## Finding among films that contain arsenic a crystal with a given electron affinity

This search looks among 13 films that contain arsenic for one whose electron affinity equals 4.18 eV, within 0.10 eV. Candidates are calculated one after the other with PBEsol in the unnamed code.

The table below lists the band gap of each candidate, taken from earlier calculations.

```
candidate          crystal structure                     film  band gap (eV)
AlInAs2(11-20)                   R3m                    8.3 Å          1.138
CdGeAs2(110)                   I-42d                   16.8 Å          0.519
Al5As2P3(100)                   Imm2                    5.9 Å          0.275
Si3As3N(0001)                 P6_3/m                    3.8 Å          2.096
Al2GaAs2P(11-20)                P3m1                    7.9 Å          1.059
Sr2ZnAsP(110)                 Cmc2_1                    4.1 Å          1.088
AlGaAsN(11-20)                  P3m1                    7.0 Å          0.921
In3AsP2(100)                    Imm2                    6.3 Å          0.482
Ba2CdAs2(100)                 Cmc2_1                    4.6 Å          1.040
AlAs(10-10)                        –  14 Å, As at the surface          1.408
ZnInAsTe(11-20)                  R3m                   10.7 Å          0.803
In5Sb2AsP2(010)                   Cm                    4.4 Å          1.442
AlIn4As2P3(11-20)                R3m                    8.3 Å          1.224
```

Previous results for films that contain arsenic point to a common trend, in which candidates with a larger band gap mostly have a smaller electron affinity. This trend is used to pick the next candidate. The search begins with AlInAs2(11-20), which gives 4.06 eV. To bring the value up, the next candidate should have a smaller band gap. The choice is Sr2ZnAsP(110), at 1.088 eV, which gives 2.09 eV. The value for Sr2ZnAsP(110) went in the wrong direction, despite what the band gap suggested. The band gap alone does not fix the result, so the search carries on. Because the value is too low, the search turns to In3AsP2(100), which has a smaller band gap (0.482 eV). The calculation gives 4.63 eV. The last two results, joined by a straight line, meet the target at a band gap of about 0.589 eV. Of the remaining crystals, CdGeAs2(110) (0.519 eV) is closest. It gives 4.42 eV. The last result exceeds the target, so AlGaAsN(11-20) is calculated next, with a larger band gap of 0.921 eV. It gives 3.99 eV. By a straight line through the two latest results, the target lies near a band gap of 0.743 eV. So next is ZnInAsTe(11-20), at 0.803 eV: 4.21 eV. That meets the target of 4.18 eV within the tolerance, and the search stops after six runs.